### Matching a wanted longitudinal speed of sound within crystals of space group P4/mmm

The task is to find a longitudinal speed of sound of 4.94 km/s, within 0.09 km/s, among 8 crystals of space group P4/mmm. Candidates are calculated one at a time using SevenNet-0 in SevenNet 0.13.0.

Earlier calculations give the volume per atom of each candidate:

```
candidate   volume per atom (Å³)
TiNbN2                     10.38
TiPbSeO2                   16.38
Ba3Zr2HfO9                 15.21
Fe3CoNi2                   11.28
ScZn2Ge                    16.93
TiAl2Cu                    14.87
LiErAg2                    21.00
LaAl2BiO6                  10.94
```

In earlier results for crystals of space group P4/mmm, the volume per atom and the longitudinal speed of sound mostly moved in opposite directions, with a larger volume per atom matching a lower longitudinal speed of sound. This informs which candidate comes next.

First, LiErAg2: the result is 3.16 km/s.

The result falls short of the target. We move to a smaller volume per atom and take ScZn2Ge (16.93 Å³), which yields 4.43 km/s.

A straight line through the last two results puts the target at a volume per atom of about 15.30 Å³. Of the remaining candidates, Ba3Zr2HfO9 comes nearest (15.21 Å³), and it gives 6.44 km/s.

The straight line through the last two results reaches the target at a volume per atom of about 16.49 Å³. Next is TiPbSeO2, whose volume per atom of 16.38 Å³ is nearest, and the result is 5.01 km/s.

That meets the target of 4.94 km/s within the tolerance. The search ends here, after four runs.